Screening of crystals with the fluorite structure by bulk modulus

One candidate at a time, r2SCAN calculations in the unnamed plane-wave code are used to find which of 12 crystals with the fluorite structure reaches a bulk modulus of 104.65 GPa, to within 9.00 GPa. For reference, the formation energy of each candidate, known from previous calculations, is tabulated here.

| candidate | formation energy (eV/atom) |
|---|---|
| CdF2 | -2.49 |
| NiGe2 | -0.11 |
| SnO2 | -1.59 |
| VO2 | -2.30 |
| ZnIn2 | -0.01 |
| ZrO2 | -3.69 |
| PtSn2 | -0.44 |
| IrSn2 | -0.30 |
| LiGa2 | 0.01 |
| TiO2 | -3.05 |
| CoSi2 | -0.41 |
| LaH2 | -0.74 |

For crystals with the fluorite structure, a higher formation energy has mostly been found together with a lower bulk modulus in earlier results. The next candidate was selected on this basis. Starting with ZrO2, a bulk modulus of 257.12 GPa is obtained. Since the result is too high, SnO2 follows, its formation energy being higher at -1.59 eV/atom. It gives 227.84 GPa. Too high. Next is LiGa2, whose formation energy is higher (0.01 eV/atom). Result: 41.50 GPa. A straight line through the last two results puts the target at a formation energy of about -0.53 eV/atom. Of those left, PtSn2 comes nearest (-0.44 eV/atom) and gives 106.69 GPa. This result meets the target of 104.65 GPa, so the crystal sought has been found, after four runs.